Among 13 crystals of space group R-3m, we look for one with a volume per atom of 43.5 Å³, within 1.0 Å³. Each candidate is calculated in turn with optB88-vdW in CP2K. The candidates and their known mean atomic masses are as follows.

| candidate | mean atomic mass (u) |
|---|---|
| RbLaO2 | 64.1 |
| In2Te3 | 122.5 |
| NbInS4 | 56.0 |
| HfTi3N4 | 47.3 |
| RbYO2 | 51.6 |
| SnPbI4 | 138.9 |
| ZrF | 55.1 |
| CuRhO2 | 49.6 |
| B6P | 13.7 |
| ZrIN | 77.4 |
| RbScO2 | 40.6 |
| Y2TeSe | 96.1 |
| Ba2PCl | 85.3 |

Previous work on crystals of space group R-3m shows that their mean atomic masses and volumes per atom mostly increase together, which guides the selection.

1. The calculation for Y2TeSe, the first candidate, gives 26.7 Å³.
2. This is too low, so a crystal with a higher mean atomic mass is next: SnPbI4, with 138.9 u. It gives 43.8 Å³.

With a value this close to the target of 43.5 Å³, this crystal is the answer, found after two runs.